Search among crystals that contain tantalum for a given formation energy

This entry records a search among 13 crystals that contain tantalum for one with a formation energy of -2.04 eV/atom, to within 0.10 eV/atom. Candidates are calculated one after another using PBEsol in Quantum ESPRESSO.

Earlier calculations provide the mean nearest-neighbour distance for every candidate, as given in the following table.

```
candidate	structure	mean nearest-neighbour distance (Å)
TaNbO5	Cm	1.8834
TaCo6W	P4/mmm	2.4995
TaSbS5	I4mm	2.3501
YTaO4	P2_1/c	2.0096
Ti2TaNbSi8	Amm2	2.5011
Ta5SiB2	I4/mcm	2.3518
TaNbB2O8	Pmma	1.5647
TiTaMo2	Cmm2	2.6818
HfTa2CrW2	C2/m	2.6976
TaWMo3As5	P3m1	2.5456
TiTaW2	Pmmm	2.7396
La2TaNbO8	C2	1.9761
SrLi2TaNbO7	Cmmm	2.0269
```

For crystals that contain tantalum, previous results indicate that the formation energy is mostly higher when the mean nearest-neighbour distance is larger. This is used to order the candidates.

The search began with YTaO4. Its formation energy came out as -3.28 eV/atom.

Too low. Following the rule of thumb, TaSbS5 was chosen next for its larger mean nearest-neighbour distance of 2.3501 Å, and it gave -0.16 eV/atom.

Drawing a straight line through the previous two results pointed to a mean nearest-neighbour distance of about 2.1449 Å. Among those left, SrLi2TaNbO7 (2.0269 Å) was closest. Its result was -2.82 eV/atom.

The search ends here without a match. On the results so far and the rule that guided the search, the wanted crystal should have a mean nearest-neighbour distance between 2.0269 Å and 2.3501 Å, yet none of the untried candidates falls in that range. The closest result was that of SrLi2TaNbO7, at -2.82 eV/atom.